Identification of a crystal with a given minimum direct gap among crystals that contain indium

For 9 crystals that contain indium, the minimum direct gap is not yet known. The crystal that reaches 1.696 eV, within 0.050 eV, is located by calculating the candidates successively with PBEsol+D3(BJ) in SIESTA 5.4.2.

Listed below is the mean nearest-neighbour distance of each candidate, as found in earlier calculations.

```
candidate          mean nearest-neighbour distance (Å)
AlIn2P3 (P3m1)                                  2.4433
InTe (P6_3/mmc)                                 2.7976
AlInP2 (P3m1)                                   2.4046
Ga2In2TeSe3 (Pm)                                2.5346
GaIn3P4 (R3m)                                   2.4625
AlIn2Sb3 (P3m1)                                 2.7243
In7As3P4 (Cm)                                   2.5534
AlIn2As3 (P3m1)                                 2.5339
Cs2InBiF6 (Fm-3m)                               2.5151
```

For crystals that contain indium, previous results indicate that the minimum direct gap is mostly smaller where the mean nearest-neighbour distance is larger. The choice of the next candidate is based on this trend.

1. AlIn2Sb3 is calculated first and gives 0.336 eV.
2. Since the value is too low, AlInP2 is calculated next, its mean nearest-neighbour distance (2.4046 Å) being smaller. The result is 1.724 eV.

This value agrees with the target of 1.696 eV within the tolerance, so this crystal is the one sought.